PET-OMAD-S calculations in UPET 0.3.1, one candidate at a time, are used to find which of 13 crystals that contain nitrogen has a transverse speed of sound of 2.2 km/s to within 0.1 km/s. The table lists the mean atomic mass, known beforehand, for each candidate.

| candidate | mean atomic mass (u) |
|---|---|
| Sc5AlN6 (P31m) | 28.0 |
| AlB2PN2 (P3m1) | 17.9 |
| In4As2PN (Cm) | 81.8 |
| Ta5WN6 (Pmm2) | 97.7 |
| AlMoN2 (P3m1) | 37.7 |
| ScAlGaN3 (I4mm) | 30.6 |
| ZrHfTi2N4 (Cmmm) | 52.7 |
| TiMoN2 (P-3m1) | 43.0 |
| Sn3N4 (I-43d) | 58.9 |
| InN (zinc blende) | 64.4 |
| Sr6BiPN2 (Fm-3m) | 79.4 |
| HfNb2N3 (P4/mmm) | 67.7 |
| MoN2 (P6_3/mmc) | 41.3 |

Among crystals that contain nitrogen, a higher mean atomic mass has mostly gone with a lower transverse speed of sound in earlier results. The search uses this to pick candidates. First candidate: AlMoN2, transverse speed of sound 2.7 km/s. The result is too high. Moving to a higher mean atomic mass, TiMoN2 at 43.0 u gives 5.0 km/s. TiMoN2 does not follow the trend in mean atomic mass and moves away from the target. Proceeding with the remaining candidates. To bring the value down, In4As2PN is chosen for its higher mean atomic mass (81.8 u). Result: 2.2 km/s. This crystal is the one that was looked for, and the search ends.